# Minimum direct gap of CsPbCl3 (cubic perovskite) as a function of biaxial strain in the (001) plane

Calculations with vdW-DF-C09 in SIESTA were used to determine the biaxial strain in the (001) plane at which the minimum direct gap of CsPbCl3 (cubic perovskite) reaches 1.92 eV, within 0.01 eV. No settings other than -1, -0.5, 0, +0.5 and +1 % were considered in the calculations.

A first run is made at 0 %. It gives 1.90 eV. This is too low, and the direction cannot be told from one run, so a second run is made at -0.5 %, giving 1.83 eV. The direction of the last step proved wrong, and the setting is changed to +0.5 %, on the other side. This gives 1.92 eV. The target 1.92 eV is thereby reached within the tolerance, and no further runs were made.

For reference, all runs are collected below in the order in which they were performed.

| strain (%) | minimum direct gap (eV) |
|---|---|
| 0 | 1.90 |
| -0.5 | 1.83 |
| 0.5 | 1.92 |